To find where the density of Al2Cu (I4/mcm) equals 4.487 g/cm³ within 0.010 g/cm³, we vary the biaxial strain in the (100) plane and calculate each setting with r2SCAN+D3(BJ) in the unnamed code. We compute this quantity only at -2.4, -1.2, 0, +1.2 and +2.4 %.

The search begins at −2.4 %, which yields 4.744 g/cm³. Because stretching a crystal usually lowers its density and the present value is too high, we choose −1.2 % as the next setting. It gives 4.680 g/cm³. From a linear estimate, the target lies at about +2.4 %. The nearest setting we can use is +2.4 %, and it yields 4.484 g/cm³. This meets the target: +2.4 % gives 4.484 g/cm³.